Target: a mean nearest-neighbour distance of 2.688 Å for Mg2Si (antifluorite), within 0.002 Å, set by biaxial strain in the (001) plane. Runs use LDA in GPAW 26.7.0. The accessible settings are limited to -2.4, -1.6, -0.8 and 0 %.

First run: 0 %, with 2.711 Å. So far the value is too high, and stretching a crystal usually moves its atoms apart. This points to −0.8 %, which gives 2.699 Å. By a straight line through the last two results, the target lies at about −1.53 %. Run at the nearest setting, −1.6 %: 2.688 Å. This meets the target within the tolerance, and no further runs are needed.

Below, the same runs appear in the order in which they were carried out.

| strain (%) | mean nearest-neighbour distance (Å) |
|---|---|
| 0 | 2.711 |
| −0.8 | 2.699 |
| −1.6 | 2.688 |